I am looking for a crystal among 16 crystals that contain iridium whose density of states near the Fermi level is 1.05 states/eV per atom, give or take 0.04 states/eV per atom. Each candidate is calculated separately with r2SCAN in VASP.

I start from the mean atomic mass, which is available for all candidates:

```
candidate     structure  mean atomic mass (u)
TiIrO3              R3c                 57.62
IrMo          CsCl type                144.09
AuIr          CsCl type                194.59
Co6NiIr           P-6m2                 75.56
HfFeIr6           Fm-3m                173.46
Ni2Ir2SiGe3          Pm                 93.48
Al2CuIr            Cmme                 77.43
IrW                Cmmm                188.03
CrIr3        Cu3Au type                157.16
CoIrSi         P6_3/mmc                 93.08
NiIrSi4          P4/mmm                 60.54
HfCoIrSi2          Cmme                 97.16
CeIr5            P6/mmm                183.54
YCoIr4             Cmmm                152.79
VIr              P4/mmm                121.58
Ni3IrSi2Ge2          Pm                 71.22
```

For crystals that contain iridium, earlier results link a higher mean atomic mass to a higher density of states near the Fermi level in most cases. That guided which candidate I took.

For IrMo, the first candidate, I get 1.82 states/eV per atom. Above the target, so next comes NiIrSi4, whose mean atomic mass is lower at 60.54 u. It gives 0.17 states/eV per atom. A straight line through the last two points gives a target mean atomic mass of roughly 105.10 u. Among those left, HfCoIrSi2 is closest at 97.16 u, and its result is 0.34 states/eV per atom. That is too low, so the next candidate should have a higher mean atomic mass. I chose VIr, whose mean atomic mass is 121.58 u. It gives 1.04 states/eV per atom. This crystal meets the criterion, so I stopped after four runs.